Pressure and the density of TiMoS4 (P-6m2)

We seek the pressure at which TiMoS4 (P-6m2) has a density of 4.65 g/cm³, within 0.02 g/cm³. The answer comes from PBE+D3(BJ) calculations in GPAW. Only the settings 0, 2, 4 and 6 GPa are available for runs.

First, a run at 4 GPa. It gives 4.53 g/cm³. The value so far is too low. It is known that pressure raises the density. The next run therefore used 6 GPa and gave 4.64 g/cm³. This matches the target within the tolerance, so the search ends after two runs.